**Finding the biaxial strain in the (010) plane that gives Ti2VSi3 (Amm2) the wanted in-plane stress**

Using VASP with r2SCAN, I searched for the biaxial strain in the (010) plane at which the in-plane stress of Ti2VSi3 (Amm2) comes to −2.342 GPa, within 0.200 GPa. Calculations were possible at -1, -0.5, +0.5 and +1 %, and at no other settings.

The first calculation, at +1 %, gives 2.288 GPa.

The value so far is too high. Since more stretching needs more tensile stress, the next run goes to +0.5 %, which gives 1.158 GPa.

Drawing a straight line through the last two results puts the target near −1.05 %. I ran the nearest setting, −1 %, and got −2.343 GPa.

Close enough to the target of −2.342 GPa. Done after three runs.

All runs described above are collected in the table below, in run order.

| strain (%) | in-plane stress (GPa) |
|---|---|
| 1 | 2.288 |
| 0.5 | 1.158 |
| −1 | −2.343 |